Using PBEsol in the unnamed code, I searched 10 crystals that contain cadmium for an isotopically pure lattice thermal conductivity at 300 K of 2.1 W/(m K), within 0.5 W/(m K), one calculation at a time. Each candidate's mean atomic mass was available before the search:

```
candidate,structure,mean atomic mass (u)
Zn3CdO4,Pmm2,46.6
MgCd5Te4Se2,P3m1,104.6
ZnCd2S3,P3m1,64.4
Mg2CdSeS2,Cmc2_1,50.7
Cd2HgTe3,P3m1,134.7
ZnCdTeSe,Pmm2,96.1
ZnCdO2,P-4m2,52.4
Cd4SeS3,Pmm2,78.1
Cd3Te2S,P3m1,104.1
Cd2HgSe3,P3m1,110.4
```

Earlier results offer a useful hint for crystals that contain cadmium. Those with a higher mean atomic mass mostly have a lower isotopically pure lattice thermal conductivity at 300 K, so I chose with that in mind.

The first candidate is Cd3Te2S, and its isotopically pure lattice thermal conductivity at 300 K comes out as 3.7 W/(m K). That is too high, so next comes a crystal with a higher mean atomic mass: Cd2HgSe3, with 110.4 u. It gives 2.2 W/(m K). With this, the search is over: this crystal is the one I was after.